Finding the shear strain between [100] and [001] at which BaTiO3 (P4mm) reaches a chosen refractive index at 193 nm

For BaTiO3 (P4mm), the question is what shear strain between [100] and [001] gives a refractive index at 193 nm of 2.07, within 0.01. Runs at different settings were calculated in VASP 6.6.1 with AK13. For the relaxation of the crystal structures, r2SCAN was used, a different method from the one behind these values. Calculations can only be carried out at the following settings: 0, +1.8, +3.6 and +5.4 %.

Starting at 0 %, the calculated value is 1.97.

Since the first result was too low and it came from the setting at the very end of the range, the search had to move in the only direction left. This led to +1.8 %, which gave 2.02.

Drawing a straight line through the last two results puts the target at about +3.6 %. The closest available setting is +3.6 %, and there the value is 2.05.

Following a straight line through the last two points, the target should be reached at about +4.8 %. At +5.4 %, the closest setting available, the result is 2.07.

This result is close enough to the target of 2.07, and the search stops after four runs.